We want the pressure at which SrZn2Ge2 (I4/mmm) has a volume per atom of 20.68 Å³, give or take 0.03 Å³. The runs below use MACE-MPA-0 in MACE 0.3.16. The choice is limited to 0, 0.5, 1 and 1.5 GPa, so any answer has to be one of those.

The first run, at 0 GPa, gives 20.85 Å³. At this point the result is too high. The physics helps here: pressure lowers the volume per atom. So 1 GPa is the sensible next step, and it returns 20.48 Å³. Fitting a straight line to the last two runs suggests 0.46 GPa. The closest setting on offer is 0.5 GPa, and the result is 20.66 Å³. The result is within the tolerance around the target, which ends the search after three runs.

The table below lists every run from above in the order it was carried out.

| pressure (GPa) | volume per atom (Å³) |
|---|---|
| 0 | 20.85 |
| 1 | 20.48 |
| 0.5 | 20.66 |